Which of 9 films with (010) faces that contain sulfur has an ionisation energy of 5.248 eV, within 0.100 eV? We calculate the ionisation energy for one candidate at a time with HSE06@PBE in GPAW. All crystal structures had been relaxed with PBEsol before these calculations.

Each candidate's band gap, taken from earlier calculations:

\begin{tabular}{lrrr}
\hline
candidate & crystal structure & film & band gap (eV) \\
\hline
NaLiS2(010) & C2/m & 9.2 Å & 2.44 \\
CaCdS2O8(010) & Amm2 & 3.5 Å & 5.09 \\
BaSrSn2S4(010) & – & 12 Å, Sr at the surface & 2.37 \\
SnS(010) & Pnma & 6.0 Å & 1.13 \\
Pb3C3S2O7(010) & – & 8 Å, S at the surface & 3.28 \\
AlGa2InS6(010) & Cm & 5.5 Å & 2.73 \\
Ge3Sn3Te3SeS2(010) & Cm & 6.2 Å & 0.87 \\
NaBiS2(010) & Fdd2 & 5.8 Å & 1.54 \\
Hf3Sn3S4O8(010) & – & 7 Å, S at the surface & 2.24 \\
\hline
\end{tabular}

A guide for films with (010) faces that contain sulfur: when the band gap is larger, the ionisation energy is mostly higher. Earlier results show this. First comes AlGa2InS6(010), with a result of 6.713 eV. The value is too high. Next comes NaBiS2(010), whose band gap is smaller, at 1.54 eV. It gives 5.247 eV. That matches the target of 5.248 eV. The search ends here.